Selecting from crystals that contain rubidium a crystal with a required band gap

Which of 13 crystals that contain rubidium has a band gap of 12.5 eV, within 0.4 eV? To find out, the band gap was calculated for one candidate after another with G0W0@PBE in VASP. Prior to the calculations reported here, each structure was relaxed with r2SCAN.

Below is a table of the candidates with their mean atomic mass, which is already known.

```
candidate,structure,mean atomic mass (u)
RbI,CsCl type,106.2
Rb2NbVO6,Fm-3m,41.1
RbAgSe,half-Heusler,90.8
RbAuSe,Cmcm,120.5
Rb2GeF6,Fm-3m,39.7
Rb2TiCl6,Fm-3m,47.9
RbBr,rock salt,82.7
RbKTiCl6,F-43m,42.8
RbPF6,R-3,28.8
RbCaF3,cubic perovskite,36.5
Rb2NaRhF6,Fm-3m,41.1
Rb2PdF6,Fm-3m,43.5
RbI,rock salt,106.2
```

Previous results indicate that, for crystals that contain rubidium, those with a higher mean atomic mass tend to have a smaller band gap. I used this to select the candidates.

I began with RbBr, which gives 6.9 eV. The result falls short of the target, so RbPF6 was chosen for its lower mean atomic mass (28.8 u). It gives 12.2 eV. RbPF6 meets the target with 12.2 eV, so the search ended after two runs.